Among 13 crystals that contain hydrogen, one with a mean nearest-neighbour distance within 0.04 Å of 1.17 Å is sought. Calculations are performed with SevenNet-l3i5+D3(BJ) in SevenNet 0.13.0 for a single candidate at a time. The following table gives the known mean atomic mass for every candidate.

| candidate | structure | mean atomic mass (u) |
|---|---|---|
| NaCuH2S2 | Pm | 25 |
| LiNbSbHO6 | R3 | 32 |
| Li3AgH4 | R-3m | 17 |
| LiHF2 | R-3m | 11 |
| Na2InH4O4F | P4/nmm | 21 |
| Cs2CaH2Cl2 | P4/mmm | 54 |
| H2O | Cmc2_1 | 6 |
| CeCuGeH | P-3m1 | 69 |
| H8Se3C16 | P2_12_12_1 | 16 |
| CuH | wurtzite | 32 |
| SiH22C16Br6N2F2 | P-1 | 16 |
| H6C8O | P2_1 | 8 |
| KCdHCO3 | P-6m2 | 30 |

Earlier results for crystals that contain hydrogen show that those with a higher mean atomic mass mostly have a larger mean nearest-neighbour distance. This guides the choice of candidates.

The first calculation, for CeCuGeH, gives 2.13 Å. As the result exceeds the target, the next candidate should have a lower mean atomic mass. LiNbSbHO6, at 32 u, is chosen and yields 1.76 Å. This is too high, so a crystal with a lower mean atomic mass is taken next. The choice is H6C8O, with a mean atomic mass of 8 u, and it gives 1.18 Å. This crystal therefore meets the target of 1.17 Å, and the search concludes after three runs.